**Adjusting the mean nearest-neighbour distance of Bi6Te5Se (P3m1) by strain along [1-100] under uniaxial stress**

Using PBE+D3(BJ) in VASP, we look for the strain along [1-100] under uniaxial stress at which Bi6Te5Se (P3m1) reaches a mean nearest-neighbour distance of 3.0850 Å, allowing a deviation of 0.0006 Å. The calculations can only be run at the following settings: -2, -1, 0, +1 and +2 %.

Our first run is at 0 %. It gives 3.0821 Å.
As stretching a crystal usually moves its atoms apart, and the present value is too low, the search moves towards +1 %. With this setting we obtain 3.0835 Å.
A straight line through the last two runs reaches the target at about +2.1 %. The nearest setting available is +2 %, which gives 3.0849 Å.
This agrees with the target within the tolerance, which concludes the search.